Task: find the biaxial strain in the (10-10) plane at which the mean nearest-neighbour distance of Ti3Al2Mo3C4 (P3m1) reaches 2.1987 Å, within 0.0010 Å. Each run calculates the mean nearest-neighbour distance with PBE in VASP 6.6.1. The available settings are -2, -1, 0, +1 and +2 %. Runs at other settings are not possible.

Run 1 at 0 %: 2.2239 Å. The value is too high, and stretching a crystal usually moves its atoms apart. The next setting is therefore -1 %, with a result of 2.2114 Å. Drawing a straight line through the last two runs puts the target at about -2.0 %. The run at -2 %, nearest to it, gives 2.1982 Å. That is close enough to 2.1987 Å, and no further runs are made.